For TiSi2 (Fddd), the pressure is varied until the lattice parameter b comes to 7.958 Å within 0.010 Å, with each run calculated by PBEsol in the unnamed plane-wave code. At present, the calculations can be carried out at 0, 3, 6 and 12 GPa only.

A first run at 0 GPa comes out at 8.182 Å.
Our value at this stage is too high, and pressure usually shortens the lattice parameters. The next setting is therefore 6 GPa, with a result of 8.064 Å.
From the last two runs, a straight line puts the target at about 11.4 GPa. Closest to that is 12 GPa, with a result of 7.964 Å.
The search is complete after three runs, since the value meets the tolerance.

Listed here, in the order they were made, are all the runs covered in this report.

```
pressure (GPa),b (Å)
0,8.182
6,8.064
12,7.964
```